I look for an effective electron mass of 0.174 mₑ, within 0.040 mₑ, among 10 crystals that contain oxygen. Each candidate is calculated separately with r2SCAN+rVV10 in VASP 6.6.1. The geometries come from an earlier r2SCAN relaxation.

The minimum direct gap of every candidate is already known from earlier calculations. I list them here.

```
candidate   structure  minimum direct gap (eV)
Ca2SnPbO6       Fm-3m                    0.832
ZrHfGeO6         P3m1                    2.719
HfTiGe2O6      P4/mmm                    1.992
SrCaZr2O6        Imm2                    4.283
K2NbSbO6         Amm2                    2.178
ScTaSiGeO8      I-4m2                    4.588
ZrSn2Pb3O9       Cmmm                    3.101
ZrGeO4         P2_1/c                    3.142
BaSr2Ti3O9     P4/mmm                    2.521
Na3LiO2         Pn-3m                    3.078
```

My choice follows earlier results for crystals that contain oxygen, in which the effective electron mass is mostly larger where the minimum direct gap is larger.

ZrSn2Pb3O9 comes first. It gives 0.324 mₑ. The result is above the target, so the next pick has a smaller minimum direct gap. That is Na3LiO2, with 3.078 eV, and it gives 0.408 mₑ. Against expectation, Na3LiO2 ends up further from the target. Other things besides the minimum direct gap matter. I carry on. Since the value lies above the target, BaSr2Ti3O9 is chosen next for its smaller minimum direct gap of 2.521 eV. It yields 0.614 mₑ. The rule of thumb fails for BaSr2Ti3O9: its result moved away from the target. The minimum direct gap alone is not enough. I continue. Since the result was too high, the next candidate was chosen with a smaller minimum direct gap. This was HfTiGe2O6 (1.992 eV), which gave 0.274 mₑ. Too high. Moving to a smaller minimum direct gap, the next choice is Ca2SnPbO6 (0.832 eV), which yields 0.162 mₑ. That matches 0.174 mₑ, so the search ends here.